**Determination of the share of Pb replaced by Pd that yields a prescribed mean nearest-neighbour distance in LaPb3 (Cu3Au type)**

Calculations with PET-OMAD-S in UPET are used to find the share of Pb replaced by Pd for which LaPb3 (Cu3Au type) attains a mean nearest-neighbour distance of 3.278 Å, to within 0.030 Å. The settings considered here are restricted to 0, 33.3, 66.7 and 100 %.

Starting at 0 %, the calculation gives 3.468 Å.

Since the result at the outermost setting already exceeded the target, only settings on one side were left. The calculation was then repeated with 66.7 %, which gave 3.050 Å.

From a straight line through the two most recent results, the target is expected at about 30 %. The run is made at 33.3 %, the nearest available setting, and gives 3.261 Å.

The result is therefore sufficiently close to the target of 3.278 Å, and no further runs were needed.